The aim is to find which of 12 crystals that contain antimony has a band gap of 1.01 eV, within 0.05 eV. The band gap is calculated for one candidate at a time, with r2SCAN in VASP. The structures were not relaxed at the level used here. They were relaxed beforehand with PBE. The table below gives the known mean atomic mass for every candidate.

```
candidate     structure  mean atomic mass (u)
CuSbSe2            Pnma                 85.81
Sr2Pd4SbAs2P       P4mm                 90.35
Ta3SbO10           Amm2                 58.90
Ag3Bi2SbS6        P-3m1                 87.97
AlSb           wurtzite                 74.37
Ga4InSb4As          R3m                 95.57
InB3Sb4            Pmm2                 79.29
Zr2Co2SbAs          R3m                 82.83
Li3SbTe4           Cmmm                 81.62
Al2GaSb3           Imm2                 81.49
AlGa2SbP2            Cm                 58.36
In3SbP2          C222_1                 88.03
```

Among crystals that contain antimony, a higher mean atomic mass mostly goes with a smaller band gap, as earlier results show. The search uses this to choose the next candidate. The first candidate is AlSb. Its band gap comes out as 1.31 eV. Since the result lies above the target, a crystal with a higher mean atomic mass is taken next: Al2GaSb3, at 81.49 u, which gives 1.00 eV. The target was 1.01 eV, and this result lies within the tolerance. This crystal is therefore the one that was sought.